A search over crystals of space group R3 for a set minimum optical phonon frequency

This example searches among 8 crystals of space group R3. The goal is a minimum optical phonon frequency of 104 cm⁻¹, within 5 cm⁻¹. Each run calculates one candidate with PBE in the unnamed code.

We start from the mean atomic mass, which is known for all candidates:

```
candidate  mean atomic mass (u)
VCr2AlO6                  27.79
Mg5ZnS6                   31.61
Al3GaO6                   24.67
Ga3InO6                   42.00
Zn2SiSnO6                 37.35
Al3GaSe6                  62.45
Y2ScAlO6                  34.57
Al3InO6                   29.18
```

What do earlier results tell us? For crystals of space group R3, the minimum optical phonon frequency is mostly lower when the mean atomic mass is higher. We pick candidates with this in mind.

Start with Mg5ZnS6. Its minimum optical phonon frequency is 83 cm⁻¹.

This is too low. So we pick a crystal with a lower mean atomic mass: VCr2AlO6, with 27.79 u. It gives 233 cm⁻¹.

Draw a straight line through the last two points. It meets the target near a mean atomic mass of 31.08 u. The closest remaining candidate is Al3InO6 (29.18 u). The result is 169 cm⁻¹.

After three runs, the search ends without a match for 104 cm⁻¹. The mean atomic mass we need lies between 29.18 u and 31.61 u. This follows from the results and the rule that guided the search. No untried candidate lies in that window. The closest value we found was 83 cm⁻¹, for Mg5ZnS6.